Calculations with PBE in VASP were used to find which of 14 crystals that contain copper has a volume per atom of 14.125 Å³, within 0.700 Å³. We calculated one candidate at a time. The table below gives the known mean atomic mass for each candidate.

| candidate | structure | mean atomic mass (u) |
|---|---|---|
| LaInFeCu4 | R-3m | 80.5 |
| In8CoCuPd2 | P422 | 104.5 |
| Mn3Al6NiCu2 | P2/m | 42.7 |
| NiCu2Sn | F-43m | 76.1 |
| Co2CuRu | Cm | 70.6 |
| MnCu2SnTe4 | I-42m | 101.4 |
| Cu5Pt2 | R-3m | 101.1 |
| Ni7Cu | Fm-3m | 59.3 |
| AlCuRuW | Pmmm | 93.9 |
| V4Cu9Ru3 | P-6m2 | 67.4 |
| K2CuBiCl6 | Fm-3m | 56.3 |
| Al5Ni3Cu2 | C2/m | 43.8 |
| TiCu2WO6 | R3 | 45.5 |
| AlFe2Cu5 | Pbam | 57.1 |

The search is guided by a trend seen in earlier results for crystals that contain copper. In these, a higher mean atomic mass is mostly accompanied by a larger volume per atom. We started with Co2CuRu, which gave 12.009 Å³. To raise the result, the next candidate needed a higher mean atomic mass. NiCu2Sn, with 76.1 u, gave 13.982 Å³. It is therefore the crystal that was looked for. The search required two runs.